We have 14 crystals of space group Pm and want one whose bulk modulus is 68 GPa, give or take 4 GPa. We calculate the bulk modulus for one candidate after another with MACE-MPA-0 in MACE 0.3.16. Here is the mean nearest-neighbour distance for each candidate, taken from earlier calculations.

| candidate | mean nearest-neighbour distance (Å) |
|---|---|
| Nb7NiSi8 | 2.46 |
| AlCu3Ag3Sn | 2.67 |
| Hf2TaNiSi4 | 2.47 |
| Al2In2SbAs2P | 2.50 |
| ZrTi2MoSi4 | 2.49 |
| TiTaTe2Se2 | 2.64 |
| Al4Sb2AsP | 2.48 |
| WPbO5 | 1.95 |
| TiPt3Si3Ge | 2.46 |
| NiCuAg4Sn2 | 2.81 |
| Zn2Al2GaInO8 | 1.95 |
| Al3CoNiCu | 2.48 |
| NiCu3Ag2Sn2 | 2.69 |
| Cu2Ag10Sn3Sb | 2.90 |

If we look at earlier results for crystals of space group Pm, a larger mean nearest-neighbour distance mostly comes with a lower bulk modulus. We choose the next candidate with that in mind.

1. The first candidate is AlCu3Ag3Sn, which gives 90 GPa.
2. That lands too high. We choose NiCu3Ag2Sn2, which has a larger mean nearest-neighbour distance of 2.69 Å, and get 93 GPa.
3. Here NiCu3Ag2Sn2 pulls us away from the target, contrary to what mean nearest-neighbour distance suggests. So mean nearest-neighbour distance is not all that matters, and we continue. Since we're above the target, we try NiCuAg4Sn2, with its larger mean nearest-neighbour distance of 2.81 Å. It gives 82 GPa.
4. Since we're above the target, we try Cu2Ag10Sn3Sb, with its larger mean nearest-neighbour distance of 2.90 Å. It gives 69 GPa.

That matches what we want, so this crystal is our answer.